# Finding the strain along [001] under uniaxial stress that gives TeI4 (I4_1/amd) a chosen volume per atom

The aim here is to find the strain along [001] under uniaxial stress at which the volume per atom of TeI4 (I4_1/amd) comes to 43.066 Å³, within 0.030 Å³. Each step is an r2SCAN+D3(BJ) calculation run in VASP. Since calculations could be done at 0, +0.75, +1.5 and +2.25 % only, the question must be answered among these values.

A first calculation at 0 % yields 42.734 Å³. +1.5 % is the next choice: the value is too low, and stretching a crystal usually gives it more volume. It yields 43.065 Å³. We have thus reached 43.066 Å³ within the tolerance, and the search finishes here.